Using PBE in Quantum ESPRESSO 7.5, the maximum atomic spin moment is calculated for candidates from 11 films that contain zinc in turn until one lies within 0.050 μB of 4.217 μB.

The density of states near the Fermi level of each candidate is known from earlier calculations and is listed below.

\begin{tabular}{lrrr}
\hline
candidate & crystal structure & film & DOS within 0.2 eV of the Fermi level (states/eV per atom) \\
\hline
Zn2CoAu(110) & P4/mmm & 6.6 Å & 1.0 \\
MnZnNi2(110) & – & 8 Å, Mn at the surface & 0.6 \\
MnZn2Cu(110) & P4/mmm & 5.8 Å & 0.6 \\
Mn2ZnNi(110) & P4/mmm & 8.3 Å & 0.6 \\
Mn3Zn3Te4Se2(10-10) & – & 11 Å, Se at the surface & 0.3 \\
Mn2ZnAl(110) & P4/mmm & 3.9 Å & 0.9 \\
MnZn(110) & CsCl type & 4.2 Å & 1.4 \\
ZnFeNi2(110) & – & 8 Å, Fe at the surface & 0.7 \\
MnZnTe2(10-10) & – & 11 Å, Te at the surface & 0.4 \\
Mn3Zn2Al(110) & P4/mmm & 3.9 Å & 0.9 \\
MnZn3(111) & Cu3Au type & 6.6 Å & 0.6 \\
\hline
\end{tabular}

The candidates are films that contain zinc. For such films that contain zinc, earlier results link a higher density of states near the Fermi level with a smaller maximum atomic spin moment in most cases. The choice relies on this link.

1. The search starts with MnZn3(111), which gives 3.643 μB.
2. To bring the value up, MnZnTe2(10-10) is calculated next, with a lower density of states near the Fermi level of 0.4 states/eV per atom. It yields 4.250 μB.

This crystal is the one that was looked for, and the search ends here.